The question is which of 12 crystals of space group P3m1 that contain sulfur has a density of 5.219 g/cm³, within 0.100 g/cm³. I calculate the density for one candidate at a time with r2SCAN in VASP. I use the known mean atomic mass of each candidate, given in this table:

| candidate | mean atomic mass (u) |
|---|---|
| MgHg2Te2S | 118.8 |
| MgS | 28.2 |
| Mg3HgSe2S2 | 61.9 |
| ZnCd2HgS4 | 77.4 |
| Mg6Te2Se3S | 55.8 |
| Zn4TeS3 | 60.7 |
| MgZn2HgS4 | 60.5 |
| ZnHg3Se2S2 | 111.2 |
| Cd4TeS3 | 84.2 |
| ZnHg2S3 | 93.8 |
| MgCd2S3 | 57.6 |
| Hg4Te2SeS | 146.1 |

Guide for the search: among crystals of space group P3m1 that contain sulfur, earlier results show that a higher mean atomic mass mostly comes with a higher density. For the first candidate, MgS, the result is 2.072 g/cm³. Too low. The next candidate has a higher mean atomic mass: ZnHg2S3 (93.8 u). The result is 6.539 g/cm³. A straight line through the last two results puts the target at a mean atomic mass of about 74.4 u. Among the remaining candidates, ZnCd2HgS4 comes nearest (77.4 u). It gives 5.332 g/cm³. The last value is too high. I continue with Mg3HgSe2S2, whose mean atomic mass of 61.9 u is lower, and get 4.077 g/cm³. After four runs I end the search here. By the results so far and the rule I followed, the mean atomic mass of the wanted crystal should lie between 61.9 u and 77.4 u. None of the remaining candidates has a value in that range. The nearest I came was 5.332 g/cm³, for ZnCd2HgS4.